Searching among crystals that contain indium for a chosen band gap

Which of 13 crystals that contain indium has a band gap of 0.37 eV, within 0.05 eV? To answer this, WC calculations are run in PySCF on one candidate after another. The geometries were taken from an earlier relaxation with r2SCAN. The known values of the mean atomic mass for the candidates are collected in the following table.

```
candidate      structure  mean atomic mass (u)
In3Sb2As           I-4m2                 110.5
GaInN2             P-6m2                  53.1
InHO2             Pmn2_1                  37.0
In2PN               P3m1                  68.7
InAgS2            Pna2_1                  71.7
ScInN2              P3m1                  46.9
Al2InAs3            P3m1                  65.6
AlInAg2Se4            Pm                  84.2
GaInN2              P3m1                  53.1
KIn2AsC             P4mm                  71.1
ZnAlInTe2S2           C2                  75.2
GaInN2             I-42d                  53.1
InAs         zinc blende                  94.9
```

The choice was guided by a trend seen in earlier results for crystals that contain indium, namely that a higher mean atomic mass mostly comes with a smaller band gap. For AlInAg2Se4, the first candidate, the band gap is 0.00 eV. This is too low, so a crystal with a lower mean atomic mass is tried next: InAgS2, whose mean atomic mass is 71.7 u. It gives 0.40 eV. Since this lies within the tolerance, the crystal in question is the one sought, and the search stops after two runs.